For K4Br3Cl (Im-3m), we search for the share of Br replaced by I that gives a lattice parameter a of 8.264 Å within 0.020 Å, calculating each setting with PBEsol in VASP 6.6.1. Keep in mind that calculations are available only at 0, 33.3, 66.7 and 100 %, so the answer has to be one of these settings.

A first run at 66.7 % gives 8.129 Å. Since the result lies below the target and a single run shows no trend, we add a run at 100 %. It gives 8.275 Å. This meets the target of 8.264 Å within the tolerance, so no further runs are needed. If we interpolate between the runs, we expect precisely 8.264 Å at about 97.5 %.